The aim is to find the pressure at which the density of Al2FeRu (P4/mmm) reaches 6.95 g/cm³, to within 0.01 g/cm³. The density is calculated with PBE in GPAW. Calculations are available only at the following settings: 0, 2, 4 and 6 GPa.

The search begins at 0 GPa, which gives 6.81 g/cm³. Because pressure raises the density, a value that is too low points the search towards 2 GPa, where the result is 6.88 g/cm³. A linear estimate from the last two runs puts the target at about 4.0 GPa. The closest setting available is 4 GPa, and it gives 6.96 g/cm³. As this falls within the tolerance, the search is complete.